The question is which of 14 crystals of space group Pmmm that contain palladium has a Debye temperature of 396.75 K, within 5.00 K. The Debye temperature is calculated with PET-OMat-S in UPET, one candidate at a time.

The following table collects the volume per atom of each candidate from earlier calculations.

| candidate | volume per atom (Å³) |
|---|---|
| MnZnPd2 | 14.769 |
| Ta2Ni5Pd5 | 13.773 |
| CoNiPdPt | 13.299 |
| Mn2PdPt | 15.103 |
| MnFePdPt | 14.380 |
| V2Ni5Pd5 | 13.033 |
| CoNiPdRu | 12.833 |
| MnFe2Ni5Pd4 | 12.833 |
| Fe2PdRu | 13.128 |
| FePdPt2 | 14.221 |
| CuAuPd4Sn2 | 16.623 |
| CoCuPdPt | 13.620 |
| FeCoPdRh | 13.287 |
| Mn2Ni5Pd | 11.909 |

The choice is guided by earlier results for crystals of space group Pmmm that contain palladium: in these, a larger volume per atom mostly comes with a lower Debye temperature. First, MnZnPd2 is calculated, giving a Debye temperature of 298.92 K. This is too low, so a crystal with a smaller volume per atom is next: CoNiPdRu, with 12.833 Å³. It gives 407.35 K. A straight line through the last two results puts the target at a volume per atom of about 13.022 Å³. Of the remaining candidates, V2Ni5Pd5 comes nearest with 13.033 Å³ and gives 403.83 K. The value is too high, which points to a larger volume per atom. The next candidate, Fe2PdRu at 13.128 Å³, gives 413.68 K. Contrary to the rule of thumb, Fe2PdRu takes the value further from the target, which shows that the volume per atom alone does not decide it. The search goes on. The next candidate, CoNiPdPt, has a larger volume per atom of 13.299 Å³, chosen because the last result was too high. Its result is 358.67 K. With the result below the target, the search moves to a smaller volume per atom and takes FeCoPdRh (13.287 Å³), which gives 395.08 K. This is the crystal that matches 396.75 K, found after six runs.